This search looks for the pressure that brings the bulk modulus of SiO2 (P4_12_12) to 45.38 GPa within 2.00 GPa. All runs use PBEsol in VASP. Runs are possible at 0, 1.5, 3 and 6 GPa only, so the answer has to be one of these settings.

At 0 GPa, the first run yields 14.00 GPa. A value below the target came from the very first run, which used an extreme setting. Only the settings on the opposite side are left, and 3 GPa is tried next, giving 25.22 GPa. The direction was right, the distance not. At 6 GPa, further on, the result is 44.51 GPa. That result lies close enough to 45.38 GPa, so no further run is needed.